We have been working through 12 films that contain indium to find one with an electron affinity of 4.356 eV, within 0.050 eV, by calculating the electron affinity of each candidate in turn with LDA in CP2K. We took the crystal structures as relaxed earlier with PBEsol.

The band gap of each candidate is known from earlier calculations and is listed in the table below.

```
candidate	crystal structure	film	band gap (eV)
YScInN3(110)	I4mm	9.3 Å	0.86
GaIn2As3(100)	I-4m2	8.4 Å	0.77
La2ScInO6(010)	P2_1/c	5.7 Å	2.86
InSb(11-20)	wurtzite	9.2 Å	1.00
InTlTe2(101)	I4/mcm	10.8 Å	0.48
ZrInAgTe3(010)	P2_1/m	8.2 Å	0.69
Ga4InAs2P3(010)	Cm	7.9 Å	1.04
Al4InSb5(11-20)	R3m	4.4 Å	1.36
AlInCu2O4(10-10)	P-3m1	13.3 Å	0.33
CsInTe3(010)	P2_1/c	19.9 Å	0.95
Cs2InAgF6(110)	Fm-3m	12.7 Å	1.86
GaInSb2(11-20)	R3m	4.5 Å	0.99
```

The selection was guided by the trend seen earlier for films that contain indium, in which a larger band gap mostly comes with a smaller electron affinity.

1. We began with GaIn2As3(100) and obtained an electron affinity of 4.154 eV.
2. With the value below the target, we moved to InTlTe2(101), whose band gap of 0.48 eV is smaller, and found 4.364 eV.

That matches the target of 4.356 eV, and the search was complete.